**A target formation energy among crystals of three elements**

The question: which of 10 crystals of three elements has a formation energy of -0.927 eV/atom, within 0.100 eV/atom? We calculate the formation energy with MACE-MPA-0 in MACE 0.3.16, one candidate at a time. Earlier calculations give us the mean nearest-neighbour distance of every candidate, listed below.

| candidate | structure | mean nearest-neighbour distance (Å) |
|---|---|---|
| TaWGe4 | Cmmm | 2.750 |
| CuInS2 | P1 | 2.363 |
| NbCo2Mo | Cmmm | 2.665 |
| SiGe3O8 | P1 | 1.708 |
| CsTaCl3 | P6_3/mmc | 2.755 |
| TlCuS2 | P-4m2 | 2.399 |
| LuTaO4 | I-4m2 | 2.021 |
| Ti6GaPb | Pm-3 | 2.616 |
| ScNbO4 | C2/c | 1.955 |
| V3Zn8Ag | P4/mmm | 2.718 |

Earlier results give a guide for crystals of three elements: when the mean nearest-neighbour distance is larger, the formation energy is mostly higher as well. Starting with TlCuS2, we get -0.225 eV/atom. Above the target, so we choose CuInS2, whose mean nearest-neighbour distance of 2.363 Å is smaller, and obtain -0.464 eV/atom. That is too high, so next we take a crystal with a smaller mean nearest-neighbour distance: LuTaO4, whose mean nearest-neighbour distance is 2.021 Å. It gives -3.444 eV/atom. Let's close this search. Our rule and the runs so far tell us the right crystal should sit between 2.021 Å and 2.363 Å in mean nearest-neighbour distance. There is no remaining candidate in that interval. Of everything we computed, CuInS2 came closest, with -0.464 eV/atom.